Target: a mean nearest-neighbour distance of 2.508 Å, within 0.020 Å, among 11 crystals of space group Amm2 that contain silver. Each candidate is calculated separately with MACE-MPA-0 in MACE 0.3.16.

Known mean atomic mass for all candidates:

| candidate | mean atomic mass (u) |
|---|---|
| NiCu4AgSn2 | 82 |
| ScZrAg5Hg | 110 |
| Ga2NiAg | 77 |
| Ag5PS4Cl2 | 64 |
| Cu2Ag3AuSn2 | 111 |
| Ag8SbAs3 | 101 |
| La2Al4Ag3Pd3 | 86 |
| Na12CuAgHg2O8 | 41 |
| AlCd2AgTe4 | 109 |
| AlAgSe2 | 73 |
| In2Cu3Ag | 88 |

Guide for the choice: in earlier results for crystals of space group Amm2 that contain silver, those with a higher mean atomic mass mostly also have a larger mean nearest-neighbour distance.

1. The first run is for La2Al4Ag3Pd3: 2.741 Å.
2. The result is above the target, so the next candidate should have a lower mean atomic mass. Ag5PS4Cl2 has 64 u and comes out at 2.363 Å.
3. The last two results, joined by a straight line, point to a mean atomic mass of about 72 u. Among the candidates left, AlAgSe2 is nearest, with 73 u, and gives 2.467 Å.
4. A straight line through the last two results puts the target at a mean atomic mass of about 77 u. Among the remaining candidates, Ga2NiAg comes nearest, at 77 u. It gives 2.513 Å.

That is the one. Finished after four runs.